The search covers 9 crystals that contain cadmium, of which one with an effective electron mass of 0.234 mₑ, to within 0.003 mₑ, is required. Each candidate is calculated individually with PBEsol+D3(BJ) in GPAW 26.7.0. The structures used here are those obtained from a previous relaxation with PBEsol.

The band gap of each candidate is known from earlier calculations and is listed below.

| candidate | structure | band gap (eV) |
|---|---|---|
| MgBeCd2Te4 | P3m1 | 1.188 |
| CdSiAs2 | I-42d | 0.584 |
| MgZnCdTe3 | P3m1 | 0.978 |
| AlGaCdS4 | I-4 | 2.431 |
| MgCd2Se3 | Imm2 | 1.090 |
| BeCdSeS | P3m1 | 0.947 |
| Zn3CdSeS3 | R3m | 1.444 |
| Zn4CdSe5 | R3m | 0.824 |
| Cd4SeS3 | P-43m | 0.860 |

The choice is guided by a trend in earlier results for crystals that contain cadmium: those with a larger band gap mostly show a larger effective electron mass.

The first candidate is CdSiAs2, for which the effective electron mass comes out as 0.050 mₑ. To raise the result, the search moves to a larger band gap, selecting AlGaCdS4 (2.431 eV). The value obtained is 0.236 mₑ. This crystal thus satisfies the criterion, and the search ends here.